# Finding the biaxial strain in the (001) plane that gives CsScCl4 (P4_2/nmc) the wanted volume per atom

At which biaxial strain in the (001) plane does the volume per atom of CsScCl4 (P4_2/nmc) come to 39.16 Å³, within 0.10 Å³? Calculations with PET-MAD-S 1.6 in UPET 0.3.1 answer this. For this exercise, the available settings are limited to -2, -1, 0, +1 and +2 %.

The search begins at 0 %, which gives 38.43 Å³. So far the result is too low, and it is known that stretching a crystal usually gives it more volume. The search therefore continues with +2 % and obtains 39.82 Å³. From a linear estimate based on the last two runs, the target lies near +1.1 %. The closest setting we can use is +1 %, giving 39.11 Å³. The target of 39.16 Å³ is now met within the tolerance, and the search is complete.